### Finding the pressure that gives Li2GaAu (F-43m) a chosen Fermi velocity

We want to know at which pressure the Fermi velocity of Li2GaAu (F-43m) comes to 11.004 ×10⁵ m/s, allowing a deviation of 0.040 ×10⁵ m/s. Calculations with WC in FLEUR MaX-R8.1 give the answer. Note the two steps: the structures were relaxed with r2SCAN, and the properties were calculated afterwards with a different method. Calculations are available at 0, 5, 10 and 15 GPa and at no other settings.

The first run, at 5 GPa, gives 10.694 ×10⁵ m/s. That is too low. To find out which way to move, a second run at 10 GPa is needed. It gives 10.932 ×10⁵ m/s. Since the last step fell short of the target, we go on to 15 GPa. The result is 11.119 ×10⁵ m/s. The search ends without a match. Between 10 GPa and 15 GPa the result passes 11.004 ×10⁵ m/s, yet both values stay outside the tolerance. The best available choice is 10 GPa, which gives 10.932 ×10⁵ m/s. A linear estimate places the target at about 11.9 GPa.

All runs described so far are summarised below, in the order in which they were performed.

```
pressure (GPa),mean Fermi velocity (×10⁵ m/s)
5,10.694
10,10.932
15,11.119
```